Which share of Si replaced by Ge sets the transverse speed of sound of Si (diamond) to a given value

Target: transverse speed of sound of Si (diamond) equal to 4.89 km/s within 0.10 km/s, varying share of Si replaced by Ge. Method PET-MAD-S 1.6, code UPET 0.3.1. Only 0, 25, 62.5, 87.5 and 100 % can be run, and nothing in between.

I began at 87.5 % and got 2.83 km/s.

The value is below target. To find the direction, a second run at 100 % gives 2.62 km/s.

That step went the wrong way, so next is 62.5 %, on the other side: 3.24 km/s.

Continuing in the same direction to 0 % gives 4.92 km/s.

That is close enough to 4.89 km/s to be within the tolerance, so no further runs are needed.

Interpolated between the runs, 4.89 km/s exactly corresponds to about 1.1 %.